# GaInSbP (Pmm2): adjusting biaxial strain in the (001) plane to reach a chosen mean nearest-neighbour distance

Task for GaInSbP (Pmm2): tune the biaxial strain in the (001) plane until the mean nearest-neighbour distance hits 2.556 Å, within 0.002 Å. All runs use PBE in VASP 6.6.1. The setup allows runs at -2.4, -1.6, -0.8 and 0 % and at no other settings.

Starting point −2.4 %. Result: 2.533 Å. So far the value is too low, and stretching a crystal usually moves its atoms apart. This points to −1.6 % as the next setting. It gives 2.542 Å.

From the last two runs a straight line gives roughly −0.36 %. We take 0 % as the nearest setting. Result: 2.559 Å. The target lies between the results at −1.6 % and 0 %, so we run next at −0.8 %, between them. It gives 2.550 Å. No setting meets the target. The neighbouring settings −0.8 % and 0 % bracket 2.556 Å, yet both miss the tolerance. 0 % comes closest at 2.559 Å, and linear interpolation puts the target near −0.27 %.